For BaCl2 (Pnma), which thickness of a film with (001) faces brings the mean nearest-neighbour distance to 3.0549 Å, within 0.0009 Å? We calculate it with PET-MAD-S 1.6, using UPET. The available runs are at 4.7, 9.4, 14 and 18.7 Å only.

Run one, at 18.7 Å: 3.0890 Å. The first run used an end of the available range and gave a value above the target. Only settings on one side remain, so 14 Å is run next. It gives 3.0772 Å.

Good direction, not there yet. Going further to 4.7 Å gives 3.0528 Å. Since 4.7 Å and 14 Å bracket the target, the next run is at 9.4 Å, between them: 3.0551 Å. That is within the tolerance, so the search stops here.